To find the biaxial strain in the (0001) plane that brings the band gap of HfSnO3 (R-3) to 1.904 eV, within a tolerance of 0.020 eV, a sequence of rev-vdW-DF2 calculations was run with VASP. Calculations are available only at -4.5, -3, -1.5 and 0 %, so the answer has to be drawn from these settings.

A calculation at 0 % provides the starting value of 2.305 eV. A value that is too high at the very end of the range leaves only the settings on one side to be tried, and the search accordingly moved to -3 %, where the result was 2.062 eV. Linear estimation from the two most recent results places the target near -5.0 %. The closest setting on offer is -4.5 %, where the result is 1.918 eV. The result is therefore close enough to the target, and the search concluded after three runs.

The following table gathers all of the runs just described, kept in their original sequence.

| strain (%) | band gap (eV) |
|---|---|
| 0 | 2.305 |
| -3 | 2.062 |
| -4.5 | 1.918 |